### Volume per atom of CaC2 (I4/mmm) as a function of strain along [110] under uniaxial stress

For CaC2 (I4/mmm), the strain along [110] under uniaxial stress is sought that gives a volume per atom of 15.912 Å³, with a tolerance of 0.009 Å³. All runs use r2SCAN in GPAW. No setting other than 0, +0.5, +1 and +1.5 % can be used in the runs.

An initial run at +0.5 % returns 15.974 Å³. At this stage the result is too high, and stretching a crystal usually gives it more volume. Setting 0 % is therefore run next. It gives 15.914 Å³. That lies within the tolerance, and no further runs are needed.